Target: an elastic constant C33 of 271.6 GPa, within 9.0 GPa. Candidates: 13 crystals that contain indium. Each is calculated with PET-OMat-S in UPET, one at a time. The volume per atom of each candidate is known from earlier calculations:

\begin{tabular}{lrr}
\hline
candidate & structure & volume per atom (Å³) \\
\hline
GaInO3 & P6\_3/mmc & 12.01 \\
Al3In3As5P & P3m1 & 25.92 \\
GaInN2 & P4/mmm & 11.61 \\
InCu2Ag3 & P-6m2 & 16.96 \\
ZnIn2S4 & P-42m & 24.75 \\
Al6InSb7 & R3m & 31.06 \\
InTlSbN & P3m1 & 24.34 \\
Mn3Zn2In & P4/mmm & 14.85 \\
Ti2InW & P4/mmm & 17.73 \\
InB3P4 & P-4m2 & 14.60 \\
AlGa2In3As6 & P31m & 26.65 \\
Al2Ga3InN6 & R3 & 11.99 \\
InCu2BiSb2 & R3m & 24.24 \\
\hline
\end{tabular}

Earlier data on crystals that contain indium show a trend. A larger volume per atom mostly comes with a lower elastic constant C33. A first calculation on Al6InSb7 gives 92.5 GPa. To bring the value up, a crystal with a smaller volume per atom is chosen. This is Ti2InW (17.73 Å³), which gives 169.6 GPa. The value is below the target, so we pick a smaller volume per atom. GaInN2 has 11.61 Å³ and gives 266.5 GPa. This crystal is the one that was looked for.